This search runs through 11 oxygen vacancies one at a time, calculating the defect formation energy with r2SCAN in VASP 6.6.1, until one gives 6.12 eV within 0.20 eV.

Previous calculations provide the following maximum shift of a host atom for the candidates.

```
candidate,crystal structure,defect,max. shift of a host atom (Å)
KTaO3,cubic perovskite,"O vacancy, cell of 39 atoms",0.064
TaNb2VO8,Cmm2,"O vacancy (site 2 of 4), cell of 23 atoms",0.160
Sr2TiTaO6,P4/mmm,"O vacancy (next to 1 Ta and 1 Ti), cell of 29 atoms",0.142
BaSr2Ti3O9,P-3m1,"O vacancy (site 1 of 2), cell of 29 atoms",0.147
MgZnSnO4,Imma,"O vacancy (next to 1 Mg, 2 Sn and 1 Zn), cell of 27 atoms",0.155
Ir3RuO8,Immm,"O vacancy (site 1 of 3), cell of 23 atoms",0.190
Mg4ZnCdO6,Cm,"O vacancy (next to 1 Cd and 3 Mg), cell of 35 atoms",0.494
NaNO2,Imm2,"O vacancy, cell of 31 atoms",0.575
BAsO4,I-4,"O vacancy, cell of 29 atoms",0.436
KCaCO3F,P-6m2,"O vacancy, cell of 27 atoms",0.224
Mg2ZnO3,P-3m1,"O vacancy (next to 3 Mg and 3 Zn), cell of 23 atoms",0.145
```

The search is guided by earlier results for oxygen vacancies, in which a larger maximum shift of a host atom mostly came with a lower defect formation energy.

First, the O vacancy in BaSr2Ti3O9 is calculated. Result: 5.83 eV. The value is too low. The candidate the O vacancy in Sr2TiTaO6 has a smaller maximum shift of a host atom, 0.142 Å, and its result is 6.81 eV. The value is too high. The candidate the O vacancy in Mg2ZnO3 has a larger maximum shift of a host atom, 0.145 Å, and its result is 5.85 eV. No match was found in this search. Based on the computed values and the rule used to pick candidates, the crystal sought should have its maximum shift of a host atom between 0.142 Å and 0.145 Å. The untried candidates all lie outside this range. The O vacancy in Mg2ZnO3 came closest, with 5.85 eV.